My target is a volume per atom of 14.15 Å³ for Nb2O5 (P2/m), with a tolerance of 0.01 Å³. I vary the strain along [010] under uniaxial stress and calculate each setting with PBE in CP2K. I have set up calculations at -3, -2, -1 and 0 % only. Settings between these values are not possible.

At 0 % I get 14.21 Å³.

The value so far was too high. Since stretching a crystal usually gives it more volume, I moved to -1 %, on the side this points to, and obtained 14.15 Å³. This result lies within the tolerance, and I ended the search at this point.